Among 17 films with (010) faces, a crystal with an ionisation energy of 5.3 eV, within 0.1 eV, is sought. Candidates are calculated one after the other with HSE06 in VASP. Relaxation of the crystal structures was carried out earlier with PBEsol.

Earlier calculations provide the band gap of every candidate, as shown below.

| candidate | crystal structure | film | band gap (eV) |
|---|---|---|---|
| AlGa2Sb2As(010) | Imm2 | 8.5 Å | 1.3 |
| Mg5Se2S3(010) | Cm | 8.2 Å | 4.0 |
| Mg3ZnO4(010) | C2/m | 7.5 Å | 2.8 |
| ZnGeN2(010) | Pna2_1 | 6.4 Å | 2.8 |
| La2ScInO6(010) | P2_1/c | 8.5 Å | 4.1 |
| CrF2(010) | P2_1/c | 9.3 Å | 1.6 |
| KNa2Cl3(010) | Immm | 14.8 Å | 6.2 |
| Zn2NCl(010) | Pna2_1 | 10.9 Å | 3.4 |
| ZrTiO4(010) | Pc | 14.9 Å | 4.7 |
| GaCuSeS(010) | Cc | 7.7 Å | 2.4 |
| Mg4TeSe3(010) | Cm | 10.7 Å | 3.4 |
| Bi4Te3S3(010) | Cm | 8.4 Å | 1.5 |
| ZrTiS4(010) | P2_1/m | 5.5 Å | 1.3 |
| Sr2Cl3F(010) | – | 13 Å, F at the surface | 6.3 |
| V2O5(010) | Pmmn | 5.8 Å | 2.9 |
| InTe(010) | C2/m | 8.9 Å | 1.1 |
| Li2AgCl3(010) | Immm | 5.2 Å | 4.7 |

In choosing candidates, use is made of earlier results for films with (010) faces, in which a higher ionisation energy was mostly found where the band gap was larger.

A first calculation was made for Sr2Cl3F(010), giving 7.5 eV. The last result lies above the target, which points to a crystal with a smaller band gap. Mg3ZnO4(010), at 2.8 eV, produces 5.6 eV. A linear estimate from the last two results places the target near a band gap of 2.2 eV. The closest remaining candidate is GaCuSeS(010), at 2.4 eV, for which 6.0 eV was obtained. The result for GaCuSeS(010) moved away from the target, against the rule of thumb, so the band gap is evidently not all that counts. The search was continued. Since the result was too high, AlGa2Sb2As(010) was chosen next for its smaller band gap of 1.3 eV. A value of 5.1 eV was obtained. From a straight line through the last two points, the target is expected at a band gap of about 1.5 eV. The run was made for Bi4Te3S3(010), whose band gap of 1.5 eV is closest, giving 5.3 eV. The target of 5.3 eV is met by this crystal, so the search is ended here.